Aim: among 12 crystals that contain germanium, find one with an elastic constant C12 of 66 GPa (tolerance 5 GPa). Each candidate is calculated in turn with PET-OMat-S, using UPET. Volume per atom for each candidate, from earlier calculations:

\begin{tabular}{lrr}
\hline
candidate & structure & volume per atom (Å³) \\
\hline
WMo3Si4Ge4 & I4mm & 14.47 \\
Co4NiRuGe4 & P4/mmm & 12.44 \\
PdRuGe & half-Heusler & 16.26 \\
Ti4Ir7Ge6 & Im-3m & 15.47 \\
Mg2AgGe & F-43m & 19.49 \\
LaMnCrGe2 & I-4m2 & 18.91 \\
YHf3Mn3Ge6 & P6mm & 17.84 \\
CaSiGe & R3m & 23.49 \\
Ti4AlGeC2 & P-6m2 & 13.72 \\
Zr2SiGeS2 & P-4m2 & 17.51 \\
Cu2HgGeTe4 & I-42m & 29.56 \\
MnAl2ReGe2 & P-4m2 & 15.98 \\
\hline
\end{tabular}

Past results for crystals that contain germanium: where the volume per atom is larger, the elastic constant C12 is mostly lower. Choosing candidates on that basis.

Run 1: Cu2HgGeTe4, with an elastic constant C12 of 39 GPa. Too low, so next a crystal with a smaller volume per atom: Mg2AgGe (volume per atom 19.49 Å³), which gives 56 GPa. A straight line through the last two results puts the target at a volume per atom of about 13.57 Å³. Nearest of those left is Ti4AlGeC2, at 13.72 Å³, and it gives 82 GPa. From a linear estimate the target should lie at a volume per atom of about 17.27 Å³. The nearest candidate still untried is Zr2SiGeS2, at 17.51 Å³, which gives 68 GPa. Match found: this is the crystal that was looked for. Search closed.